At what biaxial strain in the (001) plane does the mean nearest-neighbour distance of CrWB8 (C2/m) reach 1.8484 Å, within 0.0010 Å? Calculations with PBE in VASP 6.6.1 were used to find out. Bear in mind that we can only look at 0, +1.2, +2.4 and +3.6 %, since those are the settings for which runs can be done here.

At 0 %, the starting point, the result is 1.8381 Å.

The value so far is too low. Since stretching a crystal usually moves its atoms apart, the next setting to try is +1.2 %, which gives 1.8478 Å.

The search is finished: the result lies within the tolerance, reached in two runs.